Using SevenNet-l3i5+D3(BJ) in SevenNet, I searched for the biaxial strain in the (100) plane at which AlInCu2O4 (Imm2) has a volume per atom of 11.759 Å³, within 0.020 Å³. My runs can be set up at -3, -2, -1 and 0 % and nowhere else.

The first run, at -2 %, gives 11.635 Å³. So far the value is too low. Since stretching a crystal usually gives it more volume, I moved to 0 %, which gives 11.883 Å³. Drawing a straight line through the last two points puts the target at about -1.0 %. At -1 %, the closest available setting, the result is 11.755 Å³. That result lies close enough to the target of 11.759 Å³, and the search stops after three runs.